Searching over the biaxial strain in the (0001) plane for a wanted band gap in Li2NbBiO6 (R3)

At which biaxial strain in the (0001) plane does the band gap of Li2NbBiO6 (R3) reach 1.30 eV, within 0.01 eV? Calculations with PBE in Quantum ESPRESSO 7.5 should answer this. Keep in mind that runs are restricted to 0, +1.2, +2.4 and +3.6 %.

Run one is at 0 % and yields 1.49 eV.
We started at the end of the range, and the result came out too high. That leaves settings on one side only. Next is +1.2 %, which gives 1.45 eV.
Closer, but not there yet. We continue to +3.6 % and get 1.30 eV.
This meets the target, and we stop.